The mean nearest-neighbour distance of Mg2Sn2Te3S (Pmmm) as a function of biaxial strain in the (001) plane: work so far

For Mg2Sn2Te3S (Pmmm), the task is to tune the biaxial strain in the (001) plane until the mean nearest-neighbour distance is 2.959 Å, within 0.002 Å. Each setting is calculated with SevenNet-l3i5 in SevenNet. The calculations can be done at 0, +1.5, +3 and +4.5 % and at no other settings.

Our first calculation was done at 0 %. It gives 2.948 Å. Our current value was too low. Physics helps here: stretching a crystal usually moves its atoms apart. That fixes the side of the next setting, +3 %, and the run there gave 2.973 Å. The last two runs define a straight line that crosses the target at about +1.3 %. At +1.5 %, the closest setting we can use, the result is 2.959 Å. That result falls inside the tolerance, and the search ends after three runs.